For SiC (zinc blende), the question was which biaxial strain in the (111) plane would bring the strain normal to the plane to −0.206 %, within 0.020 %. Runs with PBEsol in VASP were made to settle it. Calculations were limited to the settings -1, -0.5, +0.5 and +1 %.

A first run was made at −0.5 %. It gave 0.108 %. Given a value that was too high, and given that a crystal that is stretched in a plane usually gets thinner across it, the search moved to +0.5 %. The calculation returned −0.106 %. Drawing a straight line through the last two results, we estimated the target at about +0.97 %. We ran at +1 %, the nearest available setting, and obtained −0.210 %. With the result inside the tolerance around the target of −0.206 %, the search finished after three runs.

All runs from this exercise are collected in the following table in the order in which they were made.

\begin{tabular}{lr}
\hline
strain (\%) & normal strain (\%) \\
\hline
-0.5 & 0.108 \\
0.5 & -0.106 \\
1 & -0.210 \\
\hline
\end{tabular}